Which biaxial strain in its plane gives WSe2 (single layer) the electron affinity we want?

For WSe2 (single layer), the aim is an electron affinity of 3.699 eV, within 0.020 eV. The question is what biaxial strain in its plane gets there, and PBE calculations in ABINIT answer it. The calculations can only be run at a fixed set of settings: 0, +1, +2 and +3 %.

A first calculation is made at 0 %. It returns 3.538 eV. With the first run at a limit of the range and its value too low, the remaining candidates all lie on one side. Trying +1 % next gives 3.704 eV. This lands close enough to the target of 3.699 eV, and the search stops there.